For TiNbV2Si4 (Pmmm), we want a strain normal to the plane of 1.2 % (within 0.2 %) and ask which biaxial strain in the (010) plane gives it. Calculations with PET-OMat-S in UPET 0.3.1 were used to find out. The runs were limited to -2, -1, +1 and +2 %, so no other settings were available to us.

The first run, at +1 %, gives −1.2 %. So far the value is too low. We know that a crystal that is stretched in a plane usually gets thinner across it, so the next step was −2 %, which gave 2.3 %. A linear estimate based on the last two runs gives about −1.1 %. We ran −1 %, as close to that as possible, and obtained 1.2 %. This is close enough to 1.2 %, and we are done after three runs.